Using FLEUR with PBE, we determined which pressure brings the minimum direct gap of MgCdHF3 (Cmcm) to 5.217 eV, allowing a deviation of 0.030 eV. The structures employed here were taken from earlier relaxations performed with PBEsol. Runs are available at 0, 3, 6, 9 and 12 GPa and at no other settings.

We began at 0 GPa, which yields 4.655 eV. An undershoot at the very first run, which used the outermost setting, leaves a single direction open. Moving one step in that direction, to 3 GPa, gives 4.865 eV. A linear estimate based on the last two points places the target near 8.0 GPa. We therefore ran at 9 GPa, the closest setting available, and obtained 5.206 eV. As this falls within the tolerance, the search stops, having taken three runs in total.